For MgPbSeS (R3m), where does the density hit 5.009 g/cm³, to within 0.030 g/cm³, as we vary the pressure? We find out with RPBE in SIESTA 5.4.2. Now, runs can be done at 0, 2, 4 and 6 GPa, but not at any other setting.

We start at 4 GPa, which gives 5.218 g/cm³.

The value so far is too high, and since pressure raises the density, the next setting to try is 0 GPa, which gives 4.739 g/cm³.

A straight line through the last two runs reaches the target at about 2.3 GPa. The nearest setting we can use is 2 GPa, and it gives 4.996 g/cm³.

That is close enough, and with three runs made the search is finished.